For AlIn2As2P (Cm), the minimum direct gap is to be brought to 1.972 eV, within 0.020 eV, by varying the pressure. Calculations with GLLB-SC in GPAW supply the values. Relaxation of the structures was done separately, with LDA, before the present calculations. The accessible settings are limited to 0, 1.5, 3 and 4.5 GPa.

The first run, at 1.5 GPa, gives 1.828 eV. This is too low, and one run does not show which direction to take. A second run at 0 GPa gives 1.672 eV.

A linear estimate from the last two results puts the target near 2.9 GPa. The closest setting available, 3 GPa, gives 1.974 eV. At 3 GPa, with 1.974 eV, the target of 1.972 eV is met after three runs.